Searching among crystals that contain germanium for a crystal with a given longitudinal speed of sound

Problem: which of 8 crystals that contain germanium has a longitudinal speed of sound of 6.178 km/s, within 0.100 km/s? I calculate the longitudinal speed of sound with MACE-MPA-0 in MACE, one candidate at a time. The table lists the mean atomic mass, which I already have for all candidates.

```json
[
  {"candidate": "ZrSi4GeSn2O16 (Fmmm)", "mean atomic mass (u)": 32.07},
  {"candidate": "CoPt3Si2Ge2 (Pm)", "mean atomic mass (u)": 105.70},
  {"candidate": "Ge7Sn (P-43m)", "mean atomic mass (u)": 78.39},
  {"candidate": "In2SiGeO7 (C2/m)", "mean atomic mass (u)": 40.21},
  {"candidate": "Ni2PtRuGe4 (Pm)", "mean atomic mass (u)": 88.01},
  {"candidate": "LuScSiGeO7 (P1)", "mean atomic mass (u)": 39.33},
  {"candidate": "SiGe2SnO8 (Pmmn)", "mean atomic mass (u)": 35.00},
  {"candidate": "WSiGe (P3_212)", "mean atomic mass (u)": 94.85}
]
```

Earlier results for crystals that contain germanium show that those with a higher mean atomic mass mostly have a lower longitudinal speed of sound. I use this to choose the next candidate.

1. I start with LuScSiGeO7, whose longitudinal speed of sound comes out as 6.624 km/s.
2. To bring the value down I need a higher mean atomic mass, so I calculate In2SiGeO7 (40.21 u) and find 6.148 km/s.

This crystal is the answer, and I need no further candidates.